The target is a bulk modulus of 71.3 GPa for InP (zinc blende), with a tolerance of 1.0 GPa. We vary the share of In replaced by Ga and calculate each setting with LDA in CP2K. We can run the calculation at 0, 25, 50, 75 and 100 %, and at no other setting.

The search begins at 100 %, with a result of 90.2 GPa. Because the first run already sat at the end of the range and came out too high, every remaining setting lies on one side of it. We therefore continued with 75 % and obtained 84.3 GPa.

A linear estimate from the last two runs puts the target near 20 %. We run at 25 %, the closest setting available, and get 75.0 GPa. Drawing a straight line through the last two results, we expect the target at about 5 %. The nearest setting we can use is 0 %, and it gives 71.2 GPa. The result lies within the tolerance, which completes the search after four runs.